For Si3GeSn2N8 (Pm), which strain along [001] under uniaxial stress gives a band gap of 1.81 eV? A result within 0.01 eV counts. We find out with LDA in SIESTA. The structures used here come from an earlier relaxation with r2SCAN. The calculations can be done at -2.4, -1.2, 0, +1.2 and +2.4 %. No other settings are available.

At 0 %, the first run gives 1.88 eV. We are above the target, but one run gives no direction. The second run, at +2.4 %, gives 1.92 eV. Wrong direction. We go to the other side, to −1.2 %, and get 1.85 eV. A straight line through the last two points meets the target at roughly −3.3 %. So we try −2.4 % next. The result is 1.82 eV. That falls within the tolerance. We are done after four runs.